## Screening crystals that contain selenium for a given effective electron mass

The question is which of 11 crystals that contain selenium reaches an effective electron mass of 0.33 mₑ, with a tolerance of 0.01 mₑ. PBEsol calculations in the unnamed code test one candidate at a time. From earlier calculations, the band gap of every candidate is already known.

```
candidate,structure,band gap (eV)
Ba2CdSe2F2,P-4m2,1.89
Zn4BeTe2Se3,Imm2,1.20
Zn6Se5S,P3m1,1.31
Al4HgAs4Se,R3m,1.01
Zn2Cd4SeS5,P3m1,0.65
MgCdSe2,P3m1,1.30
BaSe,rock salt,1.84
Zn3Be2SeS4,I-4m2,2.71
BaHgSe2,R-3m,1.79
Bi2SeS2,Pnma,0.94
Mg6SeS5,P-62m,3.14
```

For crystals that contain selenium, earlier results show that the effective electron mass is mostly larger when the band gap is larger, so the next candidate is chosen with that in mind.

Calculated first, Zn2Cd4SeS5 gives an effective electron mass of 0.11 mₑ. The result is too low. Next is Ba2CdSe2F2, whose band gap is larger at 1.89 eV, and it gives 0.29 mₑ. Too low, so the search moves to a larger band gap. Zn3Be2SeS4, at 2.71 eV, gives 0.32 mₑ. It is therefore the crystal that was sought, and no further candidates need checking.